### Reaching a target mean nearest-neighbour distance in Zn2CdSe2S (P3m1) by adjusting the pressure

Using Stillinger-Weber in LAMMPS, we look for the pressure that brings the mean nearest-neighbour distance of Zn2CdSe2S (P3m1) to 2.4217 Å, with a tolerance of 0.0009 Å. The available settings are limited to 0, 0.5, 1 and 1.5 GPa.

The first calculation is done at 0 GPa. It comes out at 2.4329 Å. Our current value is too high, and pressure usually brings the atoms closer together. The search therefore moves to 0.5 GPa, which gives 2.4273 Å.

A straight line through the last two runs reaches the target at about 1.00 GPa. The nearest setting available is 1 GPa, which gives 2.4215 Å. That is within the tolerance, so the search ends here.